On the pressure required for a prescribed lattice parameter a of TiNbV2O8 (P2/m)

Using SevenNet at the SevenNet-l3i5 level, we search for the pressure at which the lattice parameter a of TiNbV2O8 (P2/m) equals 4.593 Å within 0.006 Å. Runs could be performed exclusively at 0, 2.5, 5 and 7.5 GPa, and no intermediate settings were considered.

We begin at 0 GPa, which gives 4.660 Å.

The value obtained so far is too high. Since pressure usually shortens the lattice parameters, the next run used 5 GPa, which gave 4.597 Å.

This falls within the tolerance, and the search is accordingly concluded.